### Setting the shear modulus of PbTiO3 (P4mm) by varying the pressure

The shear modulus of PbTiO3 (P4mm) depends on the pressure. Runs with PET-OMAD-S in UPET are used to find where it comes to 68.9 GPa, within 3.0 GPa. Runs can only be done at 0, 5, 10 and 20 GPa. Nothing in between is available.

We start at 0 GPa and obtain 42.8 GPa. Run 1 was at an end of the available range. The value was too low. The search continues on the one remaining side. Setting 10 GPa gives 78.9 GPa.

Joining the last two results by a straight line gives about 7.2 GPa for the target. At 5 GPa, the nearest setting, the result is 67.9 GPa. This meets the tolerance, which ends the search after three runs.